This section identifies a crystal among 13 crystals of three elements whose density equals 5.9 g/cm³ within 0.2 g/cm³. Each candidate is calculated in turn with r2SCAN in the unnamed code.

The following table gives the known mean atomic mass of each candidate.

```
candidate  structure  mean atomic mass (u)
Si5Ge2C5          Cm                    29
Ti8Si7Ge        Pmmm                    41
SiGe5N8         R-3m                    36
Ga2In3N5        Imm2                    55
Al2CuB6         R-3m                    20
NiPdSi4       P4/mmm                    46
Mg2As2O7        C2/m                    28
In2CN           R-3m                    64
Al4GaSb5         R3m                    79
InRuPb          Imma                   141
SnSiO4          Cmmm                    35
MgCd3O4           Cm                    53
Zn3SeS2         P3m1                    57
```

We select candidates using earlier results for crystals of three elements, in which a higher mean atomic mass mostly accompanies a higher density.

1. The search begins with NiPdSi4, which yields 5.3 g/cm³.
2. The result lies below the target, which points to Ga2In3N5 with its higher mean atomic mass of 55 u. It yields 6.7 g/cm³.
3. A straight line through the last two results puts the target at a mean atomic mass of about 50 u. Of the remaining candidates, MgCd3O4 comes closest (53 u) and gives 5.9 g/cm³.

This crystal is therefore the one we look for, and the search ends.